For ZnSnO3 (R3c), the strain along [1-100] under uniaxial stress is varied until the maximum zone-centre phonon frequency without LO shift equals 689.31 cm⁻¹ within 0.70 cm⁻¹. Each run is an r2SCAN calculation in the unnamed plane-wave code. Only the settings 0, +1.5, +3 and +4.5 % can be run.

The first run, at 0 %, gives 700.61 cm⁻¹. The first run used an end setting of the range and the result was too high. Only settings on one side remain. The next run uses +3 %, which gives 690.50 cm⁻¹. The result moved toward the target but did not reach it, so the search continues to +4.5 %, which gives 687.24 cm⁻¹. The results for the adjacent settings +3 % and +4.5 % enclose 689.31 cm⁻¹, yet each lies outside the tolerance. The closest result belongs to +3 % and amounts to 690.50 cm⁻¹. Joining the two results by a straight line gives an estimate of about +3.5 % for the target.